### A crystal with a set band gap among crystals of four elements

Search among 12 crystals of four elements for a band gap of 3.933 eV within 0.200 eV, calculating one candidate at a time with HSE06 in VASP. Relaxation of the structures was done earlier, with r2SCAN.

Mean atomic mass, already known, for each candidate:

```
candidate	mean atomic mass (u)
HfTiSn2O8 (Imm2)	49.31
Mg2CrMoN4 (P-6m2)	31.57
CaLaScO4 (I4mm)	41.13
BaSrPb2O6 (P4mm)	73.53
Ge2Sn2TeSe3 (P4/mmm)	93.40
LaSc2AlO6 (P-3m1)	35.18
Cd4Hg2TeSe5 (P3m1)	114.44
CaZrAl2O6 (R32)	28.13
Zn3Cd2TeS4 (R3m)	67.68
Y3Sc2InN6 (P2/m)	46.29
AlGaIn2N4 (P3m1)	47.80
Ga2In4As3P3 (P1)	76.37
```

Earlier results for crystals of four elements show that those with a higher mean atomic mass mostly have a smaller band gap. This guides the choice.

1. The first candidate, Cd4Hg2TeSe5, gives 0.214 eV.
2. The value lies below the target, and a candidate with a lower mean atomic mass is taken: Zn3Cd2TeS4 (67.68 u), which gives 0.475 eV.
3. The result is too low, so CaZrAl2O6 follows, its mean atomic mass lower at 28.13 u. Result 5.235 eV.
4. The last two results, joined by a straight line, reach the target at a mean atomic mass of approximately 38.95 u. The next candidate is therefore CaLaScO4 (41.13 u), giving 3.963 eV.

This crystal meets the target of 3.933 eV within tolerance. Search ends.